ZnCdO2 (P-4m2): setting the uniaxial stress by means of strain along [100] under uniaxial stress

The question addressed here is which strain along [100] under uniaxial stress gives ZnCdO2 (P-4m2) a uniaxial stress of 1.0 GPa, with a tolerance of 0.1 GPa. The answer is obtained from PBE calculations in Quantum ESPRESSO 7.5. Runs can be carried out at -1.5, -0.75, +0.75 and +1.5 % only.

A first calculation is carried out at -1.5 %. It gives -1.2 GPa. At this stage the result is too low. It is known that more stretching needs more tensile stress. The search therefore moves to +0.75 %, where the calculated value is 0.5 GPa.

From the last two points, a linear estimate puts the target at roughly +1.41 %. Using +1.5 %, the nearest available setting, the calculation gives 1.0 GPa. As this lies within the tolerance, the search terminates here.